# Density of Al (fcc) as a function of biaxial strain in the (001) plane

For Al (fcc), we look for the biaxial strain in the (001) plane that brings the density to 2.714 g/cm³, to within 0.006 g/cm³, using PBEsol calculations in ABINIT. For this, the options are -1, 0, +1 and +2 %, with nothing outside that list.

The first run, at +2 %, gives 2.687 g/cm³. +1 % comes next, because the value is too low and stretching a crystal usually lowers its density. This run gives 2.717 g/cm³. This is close enough to 2.714 g/cm³, and the search ends.